Finding the biaxial strain in the (001) plane that gives CoNiSi2 (Pmc2_1) the volume per atom we want

This example shows how to search for the biaxial strain in the (001) plane that brings the volume per atom of CoNiSi2 (Pmc2_1) to 11.66 Å³, within 0.01 Å³. Each run is an r2SCAN calculation in VASP. You cannot pick any setting you like, though. A run can be carried out at -1, -0.5, 0, +0.5 and +1 % only.

A first run at −0.5 % returns 11.59 Å³.

So far the value is too low. Since stretching a crystal usually gives it more volume, the next setting to try is +0.5 %, which gives 11.73 Å³.

A linear estimate from the last two runs points to about 0.00 %. The nearest setting we can use is 0 %, and it gives 11.66 Å³.

That is close enough to the target of 11.66 Å³, and we can stop.